Here is our question. Which of 8 crystals that contain oxygen has a density of 3.5 g/cm³, within 0.1 g/cm³? We calculate the density for one candidate at a time, using TPSSh in VASP.

The mean atomic mass does not need to be calculated. The table below gives it for every candidate.

| candidate | structure | mean atomic mass (u) |
|---|---|---|
| GaAgO2 | R-3m | 52 |
| CsNbO3 | P4mm | 55 |
| NaNbO3 | P4mm | 33 |
| YAlCO | P6_3mc | 36 |
| CaInAsO | P6_3mc | 61 |
| CaAlAsO | P6_3mc | 39 |
| YInCO | P6_3mc | 58 |
| KNbO3 | P4mm | 36 |

Earlier results for crystals that contain oxygen show a trend. Those with a higher mean atomic mass mostly have a higher density. We use this to guide our choice.

1. First we calculate CsNbO3. The result is 5.0 g/cm³.
2. The result is above what we want. We turn to CaAlAsO, which has a lower mean atomic mass of 39 u. Its calculation gives 3.5 g/cm³.

With 3.5 g/cm³, CaAlAsO is within the tolerance. So CaAlAsO is our result. The search needed two runs.